## Ga2InP3 (I-4m2): reaching a target minimum direct gap by varying the shear strain between [100] and [001]

The task is to find the shear strain between [100] and [001] at which Ga2InP3 (I-4m2) has a minimum direct gap of 1.25 eV. A deviation of 0.01 eV is allowed. Each run uses PBE+D3(BJ) in GPAW. Before these calculations, all structures were relaxed with PBEsol. The runs are limited to 0, +2.25, +4.5 and +6.75 %.

The first setting tried is 0 %. It yields 1.29 eV.
The first run was made at an extreme setting. Its result was too high. That leaves only the settings on one side. The next choice is +4.5 %, which gives 1.15 eV.
Draw a straight line through the last two results. It meets the target near +1.3 %. The closest setting we can use is +2.25 %, which gives 1.25 eV.
The tolerance is met. The search took three runs in total.